**The strain along [11-20] under uniaxial stress at which MoC (WC type) attains a prescribed uniaxial stress**

This search seeks the strain along [11-20] under uniaxial stress for which the uniaxial stress of MoC (WC type) equals 4.317 GPa within 0.800 GPa. All runs are PBE calculations in SIESTA. Only the settings -1.5, -0.75, +0.75 and +1.5 % are available for calculation.

Starting at +1.5 %, the result is 7.665 GPa.

The last result was too high. The relevant physical fact is that more stretching needs more tensile stress. Accordingly, −0.75 % was chosen next. This run gave −4.072 GPa.

From a straight line through the last two results, the target lies at about +0.86 %. The next run is at +0.75 % and gives 3.940 GPa.

This result matches the target of 4.317 GPa within the tolerance. The search ends here, after three runs.